### Finding the share of Mg replaced by Cd that gives MgZnS2 (P3m1) a desired volume per atom

The question here is at which share of Mg replaced by Cd the volume per atom of MgZnS2 (P3m1) reaches 21.685 Å³, within 0.070 Å³. Calculations with MACE-MPA-0 in MACE are used to answer it. Calculations are available only at the following settings: 0, 33.3, 66.7 and 100 %.

At 100 %, the first run gives 23.133 Å³. Starting at the limit of the range, the first run gave too high a value. The remaining settings all lie on one side of it. Of these, 66.7 % comes next. Its run gives 22.625 Å³. Following a straight line through the previous two results leads to about 5 %, so the next run is at 0 %. It gives 21.697 Å³. Since this agrees with 21.685 Å³ within the tolerance, the search is complete after three runs.

For reference, all of the runs discussed so far are collected in the following table in the order in which they were made.

| share replaced (%) | volume per atom (Å³) |
|---|---|
| 100 | 23.133 |
| 66.7 | 22.625 |
| 0 | 21.697 |